At what share of Co replaced by Pt does Ti3Co3Si2Ge (P-62m) have a formation energy of -0.94 eV/atom, to within 0.01 eV/atom? I find out with calculations in GPAW 26.7.0, using PBEsol. The available settings are limited to 0, 33.3, 66.7 and 100 %. No other settings can be run.

Beginning with 0 %, I get -0.78 eV/atom. The first run used a setting at one end of the available range, and its result was too high. Only the settings on one side of it are left, so I run 33.3 % next. It gives -0.83 eV/atom. The change was in the right direction but too small, so I take 66.7 % next and obtain -0.89 eV/atom. Drawing a straight line through the two latest results, I expect the target at roughly 95 %. The nearest setting I can use is 100 %. It gives -0.94 eV/atom. This meets the target of -0.94 eV/atom within the tolerance, so no further run is needed.